This part asks at which biaxial strain in the (010) plane the volume per atom of TiAlCoIr (Pmmm) comes to 13.870 Å³, with a tolerance of 0.030 Å³. To answer this, calculations were run with PBE in VASP 6.6.1. Only a fixed set of settings is available for the runs, namely -2, -1, 0, +1 and +2 %.

At +1 %, the first calculation gives 13.713 Å³.

At this stage the value is too low. Since stretching a crystal usually gives it more volume, the search moved to +2 %, and the calculation there gave 13.851 Å³. This meets the target of 13.870 Å³ within the tolerance, and the search ends.